**Al2O3 (R-3c): biaxial strain in the (0001) plane required for a given band gap**

The question was at which biaxial strain in the (0001) plane the band gap of Al2O3 (R-3c) would be 9.655 eV, with a tolerance of 0.080 eV. It was answered by runs with GLLB-SC in GPAW 26.7.0. The geometries used here came from an earlier relaxation with PBE. Only the settings -3, -1.5, 0, +1.5 and +3 % were open to calculation.

The first run, at 0 %, gave 9.302 eV.

The value lay below the target. Since a single run gave no direction, a second was made at +3 %, giving 8.229 eV.

A straight line through the last two runs reached the target at about -1.0 %. The nearest available setting, -1.5 %, gave 9.662 eV.

The result at -1.5 %, 9.662 eV, met the target of 9.655 eV, which ended the search after three runs.